My question here is simple: what strain along [110] under uniaxial stress brings the transverse strain of MnGaCo2 (Heusler) to 0.21 %, give or take 0.04 %? To find out, I ran PBE calculations in VASP 6.6.1. I could only run the calculations at -1.5, -0.75, +0.75 and +1.5 %, so the answer has to come from those settings.

The first calculation, at +0.75 %, comes out at −0.22 %. So far the value was too low. It is well established that a crystal that is stretched in one direction usually shrinks across it, so the next setting to try was −0.75 %, and it gave 0.23 %. This is within the tolerance, so the search is over. By interpolation between the runs, 0.21 % itself lies at about −0.683 %.